## Search among crystals that contain tantalum for a wanted density

We searched 13 crystals that contain tantalum for one with a density of 6.907 g/cm³, within 0.100 g/cm³, calculating the density of each candidate in turn with CHGNet 0.3.0 in the chgnet package. The known mean atomic mass of each candidate is given below.

| candidate | mean atomic mass (u) |
|---|---|
| Ba2TaIrO6 (P4/mmm) | 74.4 |
| TiTaNbC3 (I4mm) | 59.6 |
| TaGe (zinc blende) | 126.8 |
| TaW2Si4Ge2 (Cm) | 89.6 |
| Ta2CoO6 (C2/m) | 57.4 |
| ScTaPb2O6 (Pmm2) | 73.6 |
| TiTa (Pmmn) | 114.4 |
| YTaO4 (P2_1) | 55.6 |
| TaIr2RuO8 (Cmm2) | 66.2 |
| TaSi2 (P6_222) | 79.0 |
| LaTaN2F2 (Cmc2_1) | 64.3 |
| BaTaO3 (cubic perovskite) | 73.3 |
| HfTi2TaO8 (Pmmm) | 48.6 |

Among crystals that contain tantalum, earlier results indicated that the density was mostly higher where the mean atomic mass was higher. The search was guided by this.

1. Ta2CoO6 was taken first, and its density came out at 7.543 g/cm³.
2. With the result too high, we chose HfTi2TaO8, whose mean atomic mass of 48.6 u was lower. Its calculation gave 6.939 g/cm³.

This was the crystal we had been looking for, and the search ended there.